This section looks for a crystal among 16 crystals that contain iron whose Sommerfeld coefficient is 16.077 mJ/(K²·mol of atoms), give or take 2.000 mJ/(K²·mol of atoms). Candidates are calculated one by one with PBEsol+DMFT in w2dynamics 1.1.5 on the bands of Quantum ESPRESSO 7.5. Before these calculations, all structures were relaxed with PBEsol. DMFT describes the paramagnet at 600 K.

Earlier calculations give the maximum instantaneous d-shell moment of each candidate, as listed below.

| candidate | max. instantaneous moment of a d shell (μB) |
|---|---|
| Fe6SiSn2 (P-62m) | 2.3 |
| Fe3As (Pm-3n) | 2.2 |
| FeRh2Te4 (P-1) | 2.0 |
| Fe3Sn (Cu3Au type) | 2.3 |
| FeGePb (Ima2) | 2.1 |
| FePb (P6/mmm) | 2.3 |
| Ti2MnAl2FeNi2 (P-4m2) | 1.8 |
| MnFeB (P4/nbm) | 2.0 |
| Al3Fe2 (I4/mmm) | 1.6 |
| FeCo3Si2 (P3m1) | 1.7 |
| TiFe3 (Cu3Au type) | 2.0 |
| FeSn (CsCl type) | 1.8 |
| Fe2Se3 (R-3c) | 1.7 |
| Fe3Ge2Pb (P6/mmm) | 1.9 |
| Al3Fe4Ni (Cmmm) | 1.8 |
| FeCo8 (I4/mmm) | 2.3 |

Earlier results for crystals that contain iron show that those with a larger maximum instantaneous d-shell moment mostly have a larger Sommerfeld coefficient, which helps guide the choice here. The first candidate is Ti2MnAl2FeNi2, with a Sommerfeld coefficient of 2.406 mJ/(K²·mol of atoms). That is too low, so we turn to a crystal with a larger maximum instantaneous d-shell moment: FeRh2Te4, whose maximum instantaneous d-shell moment is 2.0 μB. It gives 4.662 mJ/(K²·mol of atoms). The value falls short, so we move to Fe3As, with a larger maximum instantaneous d-shell moment of 2.2 μB, and obtain 20.491 mJ/(K²·mol of atoms). A straight line through the last two results puts the target at a maximum instantaneous d-shell moment of about 2.1 μB. Of the remaining candidates, FeGePb (2.1 μB) comes closest, and it gives 16.075 mJ/(K²·mol of atoms). That settles it: this is the crystal the search set out to find.